Strain along [0001] under uniaxial stress as a control of the minimum direct gap in GaN (wurtzite)

We determine the strain along [0001] under uniaxial stress at which the minimum direct gap of GaN (wurtzite) reaches 2.92 eV, within 0.01 eV, using mBJ calculations in VASP 6.6.1. All structures used here were relaxed beforehand with PBEsol. Calculations are available only at 0, +0.8, +1.6 and +2.4 %.

The calculation at 0 %, the starting point, gives 3.13 eV.

The first run sat at the edge of the available settings and exceeded the target. The search therefore moved inward to +0.8 %, where the result was 3.06 eV.

A straight line through the two most recent points meets the target near +2.40 %. The run at +2.4 %, the nearest possible setting, yields 2.92 eV.

The result meets the target of 2.92 eV within the tolerance, ending the search after three runs.